Biaxial strain in the (100) plane as a means to set the volume per atom of WO3 (P4/ncc)

At which biaxial strain in the (100) plane does the volume per atom of WO3 (P4/ncc) come to 13.0 Å³, within 0.1 Å³? This is answered with PET-OMAD-S in UPET. Values can be obtained at -3, -1.5, 0, +1.5 and +3 %, but not in between.

Starting at 0 %, the value is 13.7 Å³. So far the value is too high. It is known that stretching a crystal usually gives it more volume. The search therefore moves to −1.5 %, which gives 13.3 Å³.

By a linear estimate from the last two runs, the target lies at about −2.6 %. The next run is at −3 %, the closest setting. It gives 13.0 Å³. This meets the target of 13.0 Å³ within the tolerance. The search is complete.